At which pressure does the maximum atomic spin moment of MnFeCo3Ni3 (P-4m2) reach 2.71 μB, within 0.02 μB? Calculations with PBEsol in VASP 6.6.1 answer this. Runs are possible only at 0, 3, 6 and 12 GPa.

First run: at 0 GPa, the value is 2.75 μB. The first run sat at the edge of the available settings. Its value came out too high. All remaining candidates lie on one side, and 3 GPa is next. It yields 2.65 μB. No setting meets the target. The results for the neighbours 0 GPa and 3 GPa bracket 2.71 μB, but both miss the tolerance. The nearest is 0 GPa, at 2.75 μB. Linear interpolation puts the target near 1.2 GPa.